### Finding the strain along [001] under uniaxial stress that gives ScNbO4 (P2/c) a chosen minimum direct gap

The aim is to find the strain along [001] under uniaxial stress at which ScNbO4 (P2/c) has a minimum direct gap of 3.40 eV, to within 0.01 eV. Each trial setting is calculated with PBEsol using SIESTA. Runs are available at -2, -1, 0, +1 and +2 % and at no other settings.

We begin at 0 % and obtain 3.45 eV. The result is higher than wanted. Which way to move is not yet known from one run, so the next calculation is at -1 %. It gives 3.49 eV. From the last two results, a linear estimate places the target at roughly +1.3 %. The run at +1 %, the nearest available setting, yields 3.40 eV. The result is close enough to the target of 3.40 eV, and no further runs are needed.